The runs below seek the biaxial strain in the (001) plane at which SiC (I-4m2) has a mean nearest-neighbour distance of 1.807 Å, within 0.001 Å. All of them were carried out with r2SCAN in the unnamed code. The settings available for runs are -2, -1, 0, +1 and +2 %, and each run uses exactly one of them.

The search begins at 0 %, where the result is 1.823 Å.

The value so far was too high, and since stretching a crystal usually moves its atoms apart, the search moved to -2 %, which gave 1.807 Å.

With this the search was complete, since the result is within the tolerance.